The aim is to find the share of Mg replaced by Cd at which MgZnSe2 (P3m1) has a band gap of 1.3 eV, to within 0.1 eV. I use LDA in VASP. Available settings: 0, 33.3, 66.7 and 100 %. Calculations at other settings are not possible.

My first run is at 66.7 %. It gives 1.0 eV. Too low so far. I probe 33.3 % to see which way the value moves, and obtain 1.3 eV. This result lies within the tolerance of the target, and I stop after two runs.